Using PBEsol in Quantum ESPRESSO 7.5, we calculate the minimum direct gap of NaBr (rock salt) at several settings of the pressure, looking for the one that gives 4.23 eV within 0.03 eV. Runs are available at 0, 1.5, 3 and 6 GPa and at no other settings.

Our starting point is 0 GPa, which gives 4.05 eV.

The value from the first run, made at the end of the range, is too low. The remaining settings all lie on one side, so 3 GPa comes next. It yields 4.39 eV.

A linear estimate from the last two runs points to about 1.6 GPa. The nearest setting available is 1.5 GPa, and there the result is 4.23 eV.

This lies within the tolerance, so we are done.